# Search among crystals of space group R-3m for a target formation energy

We searched 9 crystals of space group R-3m for one with a formation energy of -1.46 eV/atom (within 0.06 eV/atom). Candidates were calculated one after another with PBE in VASP.

The mean nearest-neighbour distance of each candidate was already known from earlier calculations and is listed below.

| candidate | mean nearest-neighbour distance (Å) |
|---|---|
| Sn4Te3Se | 3.143 |
| ZnAl4 | 2.822 |
| HfSn3O8 | 2.124 |
| MoSn3S8 | 2.511 |
| CoAgO2 | 2.111 |
| ScAl4Ga3N8 | 2.074 |
| Ti3Nb2N5 | 2.149 |
| Na4Tl2SeC | 2.886 |
| BP | 1.870 |

For crystals of space group R-3m, earlier results indicated that the formation energy is mostly higher where the mean nearest-neighbour distance is larger. The choice was guided by this.

A first calculation for HfSn3O8 gave -1.86 eV/atom.

The value was below the target. We moved to a larger mean nearest-neighbour distance and took MoSn3S8 (2.511 Å), which gave -0.35 eV/atom.

The last two results, on a straight line, pointed to a mean nearest-neighbour distance of about 2.227 Å. Among those left, Ti3Nb2N5 (2.149 Å) was nearest. Its result was -1.45 eV/atom.

The result was within the tolerance, and the search ended with this crystal.